Which of the crystals that contain tantalum has the wanted effective hole mass?

Which of 12 crystals that contain tantalum has an effective hole mass of 0.818 mₑ, within 0.060 mₑ? The effective hole mass is calculated with SCAN in VASP, one candidate at a time. Before these calculations, the structures had been relaxed with another method, r2SCAN.

For each candidate, the minimum direct gap was obtained in earlier calculations. The values are collected here.

```
candidate	structure	minimum direct gap (eV)
TaNb2AsO10	Pm	1.11
TaSN	C2/m	1.88
TaGaO4	C2/m	4.85
K3TaO8	I-42m	3.94
Ta3NbO10	Pmm2	2.87
ScHf2TaO8	I-4	4.44
Sr2TaAlO6	P4/mmm	1.99
TaSeN	C2/m	1.03
Y2TaNbO8	P2	4.26
Ba3SrTa2O9	P6_3/mmc	4.38
LuYTa2O8	P2	4.88
YHf2TaO8	I-4	4.42
```

Among crystals that contain tantalum, earlier results show that a larger minimum direct gap mostly goes with a larger effective hole mass. We use this to choose the next candidate.

Starting with TaGaO4, the result is 2.670 mₑ.

Since the result is too high, we pick a crystal with a smaller minimum direct gap, namely TaSN (1.88 eV), and get 1.090 mₑ.

Taking a straight line through the last two points, the target falls at a minimum direct gap of about 1.37 eV. Nearest among the rest is TaNb2AsO10 at 1.11 eV, giving 1.712 mₑ.

Contrary to the rule of thumb, the result for TaNb2AsO10 lies further from the target, which shows that minimum direct gap is not all that matters. We carry on. With the value above the target, TaSeN is chosen for its smaller minimum direct gap of 1.03 eV. It yields 0.844 mₑ.

This crystal matches the target of 0.818 mₑ within the tolerance, so it is the one we were looking for.